Problem: find the thickness of a film with (100) faces for which the work function of InBi (P4/nmm) is 4.132 eV, within 0.007 eV. Method: calculations with WC, carried out in Quantum ESPRESSO. All crystal structures had first been relaxed with PBEsol, and the calculations start from these. Runs are possible at 7.3, 9.8, 12.2 and 14.7 Å and at no other setting.

A first run is made at 7.3 Å, and it gives 3.997 eV. Next comes 12.2 Å, which gives 4.094 eV. It is chosen because the first run, made at the extreme setting, gave a value that was too low, so only settings on the opposite side are left to try. The result improved without reaching the target. Continuing in the same direction to 14.7 Å yields 4.133 eV. This is within the tolerance of the target, so the search ends here.